The target is a volume per atom of 13.3 Å³, with a tolerance of 0.2 Å³, among 8 crystals of space group R3. Each candidate is calculated in turn with LDA in GPAW. Already available for all candidates is the mean atomic mass, given in this table.

\begin{tabular}{lr}
\hline
candidate & mean atomic mass (u) \\
\hline
MgZnSi2O6 & 24.2 \\
MgZnGe2O6 & 33.1 \\
Mg2GeSnO6 & 33.6 \\
MgZnSn2O6 & 42.3 \\
Fe3RuC4 & 39.6 \\
Ge7Sn & 78.4 \\
Cu2GeSnO6 & 41.4 \\
Fe4Si3Ge & 47.5 \\
\hline
\end{tabular}

Among crystals of space group R3, a higher mean atomic mass has mostly gone with a larger volume per atom in earlier results, and the search uses this as a guide.

The search begins with Cu2GeSnO6, which gives 10.2 Å³.

That is too low, so a crystal with a higher mean atomic mass comes next: Ge7Sn, with 78.4 u. It gives 21.5 Å³.

A linear estimate from the last two results gives a mean atomic mass of about 51.6 u. With 47.5 u, Fe4Si3Ge is the closest of the remaining crystals, and it yields 10.8 Å³.

The search closes here with no crystal found, after three runs. Expected range for mean atomic mass, from the results and the search rule: 47.5 u to 78.4 u. No candidate that is still untried lies within it. Closest result: 10.8 Å³, for Fe4Si3Ge.